For BaO (rock salt), the aim is a volume per atom of 19.88 Å³, within 0.07 Å³. The question is what pressure gets there, and r2SCAN calculations in VASP answer it. The calculations can only be run at a fixed set of settings: 0, 1.5, 3 and 6 GPa.

A first calculation is made at 3 GPa. It returns 20.52 Å³. The result so far is too high, and physics points the way: pressure lowers the volume per atom. Moving accordingly to 6 GPa gives 19.89 Å³. Close enough: the search is complete.